Which crystal has a maximum zone-centre phonon frequency without LO shift of 381.1 cm⁻¹, within 30.0 cm⁻¹? There are 11 crystals of space group I4mm to choose from. We calculate the maximum zone-centre phonon frequency without LO shift for one at a time, with PET-OMAD-S in UPET 0.3.1. From earlier calculations, each candidate has a known mean nearest-neighbour distance. The table gives them.

```
candidate	mean nearest-neighbour distance (Å)
Sc3InBN5	1.928
TaSbO5	1.901
MoSiGe	2.618
Hg4PbSe2S3	2.663
YSc3InN5	2.229
YAlInSb3	2.906
YScAlN3	2.062
HgSnPbS3	2.658
SrMg2ZnIn	2.879
CaIrSi3	2.493
SrMg2AlIn	2.916
```

What do earlier results tell us? For crystals of space group I4mm, the maximum zone-centre phonon frequency without LO shift is mostly lower when the mean nearest-neighbour distance is larger. We pick candidates with this in mind.

1. The first candidate is TaSbO5. Its maximum zone-centre phonon frequency without LO shift comes out as 989.2 cm⁻¹.
2. The value exceeds the target. Next is MoSiGe, with a larger mean nearest-neighbour distance, namely 2.618 Å. The calculation gives 346.2 cm⁻¹.
3. The value is below the target. The next candidate should have a smaller mean nearest-neighbour distance. We take CaIrSi3, whose mean nearest-neighbour distance is 2.493 Å. The result is 390.9 cm⁻¹.

This matches the target of 381.1 cm⁻¹, so this crystal is the answer.